In this section I try to find which of 12 crystals that contain indium has a band gap of 1.05 eV to within 0.06 eV, calculating the band gap of one candidate after another with LDA in SIESTA.

For each of the candidates, the volume per atom had already been calculated previously, and the values are listed below.

```
candidate,structure,volume per atom (Å³)
AlGaInP3,Imm2,21.65
YSc4AlIn2N8,C2/m,11.42
Sc2GaInO6,P-6m2,11.70
InBN2,R3m,10.24
In5AsP4,R3m,25.55
MgIn2Se4,R-3m,26.43
InAgSeS,Cc,25.07
InSb3Te6,Cm,30.83
ZnInBiTe,R3m,32.58
HfInIrRu,F-43m,16.06
MgZn2In2O6,R3m,12.40
InCuW2O8,P2,11.20
```

Among crystals that contain indium, previous results suggest that when the volume per atom is larger, the band gap is mostly smaller, so this relation was used to select candidates.

The first candidate is InCuW2O8, whose band gap comes out as 0.66 eV. The value is below the target, so the search moves to a candidate with a smaller volume per atom. This is InBN2, whose volume per atom is 10.24 Å³, and it gives 1.07 eV. This meets the target of 1.05 eV within the tolerance, so the search ends with this crystal after two runs.